Searching over the pressure for a wanted minimum direct gap of Tl3PBr6 (Fm-3m)

At which pressure does the minimum direct gap of Tl3PBr6 (Fm-3m) reach 0.47 eV? We allow a tolerance of 0.02 eV and find the answer with PBE calculations in GPAW. Before we look for an answer, keep in mind that calculations can only be run at a fixed set of settings, namely 0, 0.5, 1 and 1.5 GPa.

To start, we run the calculation at 1.5 GPa. It gives 0.22 eV. With 1 GPa, the next run gives 0.34 eV. We chose this setting because the first run, made at one end of the range, gave a value that was too low, which leaves only the settings on one side. A linear estimate from the last two runs puts the target at about 0.46 GPa. The nearest setting we can use is 0.5 GPa, which gives 0.47 eV. That result lies within the tolerance, and we can stop here. The search took three runs.